To find the biaxial strain in the (001) plane that brings the volume per atom of LiCrRu2 (Heusler) to 12.331 Å³, within a tolerance of 0.010 Å³, a sequence of PBE calculations was run with VASP. Because runs can be performed only at -1, -0.5, 0, +0.5 and +1 %, the discussion that follows is confined to these settings.

A calculation at 0 % provides the starting value of 12.356 Å³. The result so far was too high, and since stretching a crystal usually gives it more volume, the next run used -0.5 %, which gave 12.301 Å³. The target of 12.331 Å³ falls between the results for -0.5 % and 0 %, two neighbouring settings, and since neither is within the tolerance, the search concluded without a match. The closest result is that of 0 %, at 12.356 Å³, while a straight line between the two points meets the target at about -0.23 %.